We're looking among 9 crystals of the NiAs type for one with an elastic constant C33 of 181 GPa, give or take 7 GPa. Each candidate is calculated with r2SCAN in VASP, one after the other.

From earlier calculations, we already know the formation energy of each candidate:

| candidate | formation energy (eV/atom) |
|---|---|
| HfSe | -1.21 |
| NbS | -1.08 |
| AuPb | -0.12 |
| PdS | -0.26 |
| NiSe | -0.27 |
| PtAs | -0.27 |
| AlAs | -0.31 |
| ZrSe | -1.45 |
| InAu | -0.28 |

So for crystals of the NiAs type, the earlier results suggest a rule: when the formation energy is higher, the elastic constant C33 is mostly lower. We use that to pick candidates.

We start with InAu, and its elastic constant C33 comes out at 125 GPa. The value is below the target, so we move to AlAs, with its lower formation energy of -0.31 eV/atom. It gives 180 GPa. That meets the target of 181 GPa within the tolerance, so this crystal is the answer. The search took two runs.